Calculations with PBE+D3(BJ), performed in GPAW, are used to find the shear strain between [100] and [010] that brings the minimum direct gap of NiPS3 (C2/m) to 0.69 eV within 0.01 eV. Runs can be carried out at 0, +2.25, +4.5 and +6.75 % and at no other settings.

A first run at +6.75 % gives 0.62 eV.
Since the value at the extreme setting used first was too low, the search was continued on the only remaining side, with +2.25 %. A value of 0.73 eV was obtained.
A linear estimate from the last two runs places the target at about +3.9 %. The calculation is therefore performed at +4.5 %, the closest available setting, and yields 0.69 eV.
Since the deviation from 0.69 eV is within the tolerance, this setting was accepted and the search was terminated after three runs.